# Finding the biaxial strain in the (0001) plane at which Ti (hcp) reaches a target c-axis phonon-limited resistivity at 300 K

We want a c-axis phonon-limited resistivity at 300 K of 41.25 μΩ cm for Ti (hcp), within 0.20 μΩ cm. The setting to change is the biaxial strain in the (0001) plane. All runs are PBEsol calculations in the unnamed plane-wave code. The available settings are -2.4, -1.6, -0.8 and 0 %. Runs at any other setting are not possible.

Our first calculation is at 0 %. It yields 50.58 μΩ cm. The first run already sat at an end of the range and came out too high. So the search can only move in one direction. We try -0.8 % next. It gives 43.56 μΩ cm.

Still not there. We continue in the same direction to -1.6 %, which gives 41.33 μΩ cm. It is within the tolerance. So three runs were enough to reach the target.